The aim is to find, among 9 crystals of four elements, a crystal whose transverse speed of sound is 1.8 km/s within 0.1 km/s. We calculate one candidate after another, using PET-OMat-S in UPET.

The mean atomic mass of each candidate is already known and is listed below.

| candidate | mean atomic mass (u) |
|---|---|
| GeSnPb6C4 (C2) | 123.55 |
| Sr2HfCrO6 (P4/mmm) | 50.17 |
| MnFe2CoPt2 (P4/mmm) | 102.62 |
| ZnCd4Te3S2 (R3m) | 96.19 |
| MgPbSeS (P4/mmm) | 85.63 |
| Ga2In2Sb3As (Cm) | 101.16 |
| ZrTi3Co4Sb4 (P-43m) | 79.80 |
| Na3In2CoO6 (C2/m) | 37.79 |
| VMoSiGe3 (Cm) | 65.48 |

Among crystals of four elements, a higher mean atomic mass has mostly gone together with a lower transverse speed of sound in earlier results. This helps us decide which candidate to try. We start with Na3In2CoO6, which gives 3.4 km/s. To bring the result down, we choose ZnCd4Te3S2, whose mean atomic mass is higher at 96.19 u. The calculation gives 1.7 km/s. The value agrees with the target within the tolerance, and the search is complete after two runs.